**Finding the biaxial strain in the (110) plane that gives GaN (zinc blende) a chosen minimum direct gap**

The target is a minimum direct gap of 1.748 eV for GaN (zinc blende), with a tolerance of 0.009 eV. Runs with rMS-RPBEl in VASP are made at different values of the biaxial strain in the (110) plane until it is met. Calculations are available only at -3, -2, -1 and 0 %.

At 0 %, the first calculation gives 1.721 eV. The opening run, at an outermost setting, returned a value below the target. All remaining candidates lie on one side of it. The search continues with -1 %, which gives 1.768 eV. The settings -1 % and 0 % are neighbours, and their results enclose the target of 1.748 eV. Both fall outside the tolerance. Of the two, -1 % is closer, with 1.768 eV. The target would be reached at about -0.6 % on a straight line between them.